Searching germanium-doped crystals that contain carbon for a given substitution energy

Among 9 germanium-doped crystals that contain carbon, I looked for one with a substitution energy of 4.0 eV, within 0.2 eV, calculating one at a time with PBEsol in the unnamed code. For each candidate, the change in volume per atom is known from previous calculations:

| candidate | crystal structure | defect | change in volume (%) |
|---|---|---|---|
| ZrHfC2 | R-3m | Ge-doped, cell of 64 atoms | 1.6 |
| YC2 | I4/mmm | Ge-doped, cell of 24 atoms | 2.9 |
| Ti8C5 | R-3m | Ge-doped, cell of 26 atoms | 4.3 |
| WC | Immm | Ge-doped, −1.5% biaxial strain in the (110) plane, cell of 32 atoms | 3.5 |
| CdCN2 | R-3m | Ge-doped, cell of 64 atoms | 1.5 |
| CaC2 | C2/m | Ge-doped, cell of 72 atoms | 1.0 |
| Si2CN4 | Aea2 | Ge-doped, cell of 28 atoms | −2.5 |
| Ti10Ga6C | P-31m | Ge-doped, cell of 51 atoms | −0.1 |
| Ti2SnC | P6_3/mmc | Ge-doped, +1.6% biaxial strain in the (0001) plane, cell of 32 atoms | −0.8 |

Earlier results for germanium-doped crystals that contain carbon show that those with a larger change in volume per atom mostly have a higher substitution energy as well, so I used that to guide the choice. First up was Ge-doped YC2, with a result of 1.7 eV. Too low, so I picked Ge-doped Ti8C5, whose change in volume per atom of 4.3 % is larger. Its result was 4.0 eV. This one fits, and the search ended after two runs.